Determination of the biaxial strain in the (100) plane yielding a specified minimum direct gap for SiO2 (Pccn)

The question is at which biaxial strain in the (100) plane the minimum direct gap of SiO2 (Pccn) comes to 5.294 eV, within 0.020 eV. It was answered by calculations with PBEsol using GPAW. Runs are restricted to the settings 0, +1, +2 and +3 %.

At +1 %, the first calculation yielded 5.436 eV. As the value was too high and the direction of change was not yet known, a second run was made at +2 %. It gave 5.346 eV. By a linear estimate, the target is reached at about +2.6 %. The run at the nearest setting, +3 %, yielded 5.230 eV. Between +2 % and +3 %, two neighbouring settings, the target of 5.294 eV is passed, but neither result lies within the tolerance. The nearer one belongs to +2 % and amounts to 5.346 eV. On a straight line between the two, the target would be reached at about +2.4 %.